**Screening crystals that contain niobium by phonon-limited resistivity at 300 K**

Here we search 16 crystals that contain niobium for a phonon-limited resistivity at 300 K of 4.83 μΩ cm, to within 1.00 μΩ cm. Each candidate is calculated in turn with r2SCAN, using the unnamed code.

Each candidate's Drude plasma energy is available from earlier work, summarised here:

```
candidate,structure,Drude plasma energy (eV)
TiTaNbN3,Amm2,3.156
HfNbSi,Ima2,3.832
NbS,WC type,6.125
TaNb2CN2,P3m1,3.826
Nb3Cu2,I4/mmm,4.974
Nb2Mo,P-3m1,8.153
NbB,Cmcm,4.930
NbAl3Ni2,P4/mmm,4.858
HfNbCN,P3m1,3.121
Nb2C,CdI2 type,3.105
TaNbMo4,Cmmm,6.976
TaNbSi,P3m1,4.706
NbMo2,P4/mmm,7.547
Nb3Cu,Cmmm,5.846
TiNbRhMo,F-43m,4.020
Nb2GaC,R3m,4.712
```

In earlier results for crystals that contain niobium, a lower phonon-limited resistivity at 300 K mostly came with a higher Drude plasma energy, so the Drude plasma energy serves as a guide.

Candidate one is HfNbCN, and it gives 25.96 μΩ cm. That is too high, so a crystal with a higher Drude plasma energy is next: TaNbMo4, whose Drude plasma energy is 6.976 eV. It gives 4.40 μΩ cm. This crystal meets the target, so the search is done.